**Matching a bulk modulus specification within crystals that contain lithium**

This memo reports a search among 9 crystals that contain lithium for one with a bulk modulus of 25 GPa, to within 5 GPa. Candidates are calculated one after another with PBEsol using VASP.

From earlier calculations, the volume per atom of each candidate is:

```
candidate           volume per atom (Å³)
LiInSe (P4/mmm)                     24.5
LiI (zinc blende)                   31.7
NaLiZn3Te4 (P-43m)                  27.1
LiCl (wurtzite)                     20.1
LiAgGe (P6_3/mmc)                   16.3
LiHfAlPd (F-43m)                    15.3
CsLiTa2O6 (Fm-3m)                   13.0
NaLiAg2Se2 (P4mm)                   19.8
Li2TaCo3O8 (R-3m)                    9.5
```

For crystals that contain lithium, earlier results link a larger volume per atom to a lower bulk modulus in most cases. The choice of candidates follows that trend.

A first calculation for Li2TaCo3O8 returns 149 GPa.

With the result too high, the search moves to LiInSe, whose volume per atom is 24.5 Å³, a larger value. It yields 29 GPa.

This is the crystal the search was looking for, so it ends here.